The question here was which of the 11 crystals that contain oxygen reaches a band gap of 5.6 eV to within 0.1 eV. I used G0W0@PBE in VASP and calculated the candidates one after the other. Before these calculations, I had relaxed the crystal structures with PBEsol. The candidates and their known mean atomic mass are given in the following table.

```
candidate   structure  mean atomic mass (u)
ZrSO            P-4m2                  46.4
SiGeSn2O8        Cmmm                  38.8
Li2ZrO3          C2/c                  25.5
Zr3TiO8         P-4m2                  37.5
Ba2ZrTiO6       Fm-3m                  51.0
SnSiO4           Cmmm                  35.1
TiO2           P3_221                  26.6
MgO2             R-3m                  18.8
BaTaAlPbO6      F-43m                  64.8
MgZnO2           P4mm                  30.4
MgO         rock salt                  20.2
```

Among crystals that contain oxygen, a higher mean atomic mass mostly goes with a smaller band gap, according to earlier results. This helped me decide which candidate to try.

My first calculation was for SiGeSn2O8, with a result of 3.2 eV. This was too low, so I chose a crystal with a lower mean atomic mass next: MgO2, whose mean atomic mass is 18.8 u. It gave 5.5 eV. I took this crystal as the answer, having made two runs.